**A crystal with a given formation energy among crystals of four elements**

Goal: a formation energy of -0.9405 eV/atom ± 0.0800 eV/atom among 10 crystals of four elements. Candidates are calculated one by one (AM05, SIESTA).

Each candidate's mean nearest-neighbour distance, taken from earlier calculations, is listed below.

```
candidate   structure  mean nearest-neighbour distance (Å)
Ta2W3C2N3          Pm                               2.1886
Sc2GaInSe6      P-3m1                               2.6447
Ca2ZrSnO6      P4/mmm                               2.2016
Mg4Te2SeS          Pm                               2.5953
NbMoSiC          P3m1                               2.2913
Na2LiOs2O6        R-3                               2.0536
ZrTiPb2O6      P4/mmm                               2.1472
TaAlNiRu         P4mm                               2.5757
ZrSi2GeO8        Cmm2                               1.8271
KMgScN2         P-4m2                               2.3032
```

In earlier results for crystals of four elements, mean nearest-neighbour distances and formation energies mostly rise together, a larger mean nearest-neighbour distance going with a higher formation energy. This guides the choice.

1. Ca2ZrSnO6 comes first and yields -2.6616 eV/atom.
2. Too low, hence Sc2GaInSe6, with mean nearest-neighbour distance 2.6447 Å, which is larger. It gives -0.9347 eV/atom.

This matches -0.9405 eV/atom within the tolerance, so this crystal is the one looked for.